Goal: among 15 crystals of two elements, a crystal with a density of 10.8 g/cm³ (within 0.6 g/cm³). Each candidate was run singly with PET-OMat-S in UPET.

Before the runs, the mean atomic mass of all candidates was available, as follows.

\begin{tabular}{lrr}
\hline
candidate & structure & mean atomic mass (u) \\
\hline
V8Cr & I4/mmm & 51 \\
Fe7Pd & Cmmm & 62 \\
CaAg3 & Cu3Au type & 91 \\
CaIr2 & cubic Laves & 142 \\
CoNi3 & P4/mmm & 59 \\
CoPd3 & C2/c & 95 \\
TiAs & zinc blende & 61 \\
InPd4 & P-6m2 & 108 \\
Li3Mg & P6\_3/mmc & 11 \\
Na2S & antifluorite & 26 \\
TiIr3 & Cu3Au type & 156 \\
SnO2 & I4/m & 50 \\
AgO & P4\_2/mmc & 62 \\
Fe7Ni & Cmmm & 56 \\
CdAu3 & Cu3Au type & 176 \\
\hline
\end{tabular}

Previous results for crystals of two elements had shown that the density was mostly higher where the mean atomic mass was higher. This was used to pick candidates.

First candidate: TiAs. Its density came out as 4.3 g/cm³. Too low, so a crystal with a higher mean atomic mass was taken next: CaIr2 (mean atomic mass 142 u). It gave 13.0 g/cm³. The last two results, joined by a straight line, placed the target near a mean atomic mass of 122 u. The nearest candidate left, InPd4 at 108 u, was run next and gave 10.8 g/cm³. The value fell within the tolerance, so the search ended with this crystal.